**Selecting among crystals of space group Amm2 by band gap**

A band gap of 0.8 eV, to within 0.1 eV, is sought among 9 crystals of space group Amm2. Each candidate in turn is calculated with PBEsol+D3 in GPAW. The structures used had previously been relaxed with PBE. The search is guided by the mean atomic mass, known for all candidates and given below.

<table>
<tr><th>candidate</th><th>mean atomic mass (u)</th></tr>
<tr><td>AlIn3P2N2</td><td>57.68</td></tr>
<tr><td>CaZn3S4</td><td>45.56</td></tr>
<tr><td>In4Sb3P</td><td>106.94</td></tr>
<tr><td>CaZn3Se4</td><td>69.01</td></tr>
<tr><td>AlIn3Sb2P2</td><td>84.61</td></tr>
<tr><td>MgCd2SnO4</td><td>53.98</td></tr>
<tr><td>CaZn3O4</td><td>37.53</td></tr>
<tr><td>B4Sb3P</td><td>54.94</td></tr>
<tr><td>CaZn3Te4</td><td>93.33</td></tr>
</table>

For crystals of space group Amm2, previous results indicate that the mean atomic mass and the band gap tend to move in opposite directions, a higher mean atomic mass mostly accompanying a smaller band gap. The next candidate is chosen with this in mind.

1. For AlIn3Sb2P2, the first candidate, the band gap comes out at 0.0 eV.
2. This is too low, so the next candidate has a lower mean atomic mass: B4Sb3P, with 54.94 u. It gives 0.5 eV.
3. That falls short, so the next candidate is CaZn3S4, with a lower mean atomic mass of 45.56 u. The calculation gives 1.9 eV.
4. The last two results, taken on a straight line, point to a mean atomic mass of about 52.93 u. Of those still untried, MgCd2SnO4 (53.98 u) lies closest, and it gives 0.8 eV.

The calculation for MgCd2SnO4 gives 0.8 eV, which lies within the tolerance. The search ends here, after four runs.